Using rev-vdW-DF2 in CP2K, I searched for the biaxial strain in the (001) plane at which In2BP3 (I-4m2) has a mean nearest-neighbour distance of 2.318 Å, with a tolerance of 0.002 Å. It should be said that runs could only be carried out at -3.6, -2.4, -1.2 and 0 %, and no intermediate settings were considered.

Starting at −3.6 % gives a value of 2.296 Å. It is known that stretching a crystal usually moves its atoms apart. As the result up to this point was too low, this pointed towards −2.4 %, which gave 2.308 Å.

A linear estimate from the last two runs puts the target at roughly −1.4 %, so the next run was at −1.2 %, the closest setting available. It gives 2.319 Å. This is within the tolerance, so the search ended here.